## Finding a crystal with a given electron affinity among films that contain tellurium

Which of 12 films that contain tellurium has an electron affinity of 2.914 eV, within 0.070 eV? We calculate the electron affinity with r2SCAN in VASP 6.6.1, one candidate at a time. Before these calculations, all structures were relaxed with PBE. The table below lists the band gap for each candidate, taken from earlier calculations.

| candidate | crystal structure | film | band gap (eV) |
|---|---|---|---|
| GeSnSb2Te5(010) | Cm | 6.2 Å | 0.808 |
| In2TeC(11-20) | R3m | 8.0 Å | 0.795 |
| Cd2TeSe(11-20) | P3m1 | 4.5 Å | 2.522 |
| BaTe(110) | rock salt | 22.6 Å | 1.605 |
| GeTe(11-20) | R3m | 6.3 Å | 0.773 |
| Zn4TeS3(10-10) | – | 13 Å, Te at the surface | 1.159 |
| Pd2TeSe3(100) | P2_1 | 6.1 Å | 0.875 |
| GaInTe2(11-20) | R-3m | 8.6 Å | 0.331 |
| MgTe(11-20) | wurtzite | 11.5 Å | 3.226 |
| CdTe(110) | zinc blende | 11.7 Å | 1.672 |
| Sr3Cd3Ge3Te8Se4(100) | – | 13 Å, Se at the surface | 0.970 |
| Cd3TeSeS(100) | Imm2 | 6.6 Å | 1.581 |

Earlier results tell us something useful here: among films that contain tellurium, the electron affinity is mostly smaller when the band gap is larger. The choice of candidates follows this trend. Starting with GeTe(11-20), we get an electron affinity of 4.341 eV. We need a lower result, which points to a larger band gap. Cd2TeSe(11-20), with 2.522 eV, gives 3.459 eV. Since we are above the target, we move to a larger band gap and try MgTe(11-20), with a band gap of 3.226 eV. This gives 2.938 eV. This is within the tolerance, so this crystal is the one we were looking for.